There are 12 candidates, all crystals of space group P3m1. The goal is a shear modulus of 61.47 GPa, with a tolerance of 1.00 GPa. Calculations use EAM in LAMMPS, one crystal at a time.

Each candidate has a volume per atom from earlier calculations. These are listed below.

| candidate | volume per atom (Å³) |
|---|---|
| Fe2Co5Pt3 | 12.544 |
| Co5Ag6Au | 14.723 |
| TiCu | 15.266 |
| CoNiPt2 | 12.961 |
| CoCu2Ag | 13.275 |
| Fe2Co5Pd3 | 12.504 |
| CoNi2Pd | 12.167 |
| AlNiCu2 | 12.605 |
| Ti2CuAg | 16.537 |
| CoCu3Pt2 | 12.436 |
| Fe2Co5Ni3 | 11.121 |
| Co5CuAg2 | 12.922 |

For crystals of space group P3m1, volume per atom and shear modulus tend to move in opposite directions. Earlier results show a larger volume per atom mostly paired with a lower shear modulus. This steers the choice.

First up: Ti2CuAg, with a calculated shear modulus of 33.75 GPa.

The result falls short of the target. So the search moves to a smaller volume per atom, picking CoNiPt2 (12.961 Å³). The result is 61.42 GPa.

This is the crystal sought. The search ends after two runs.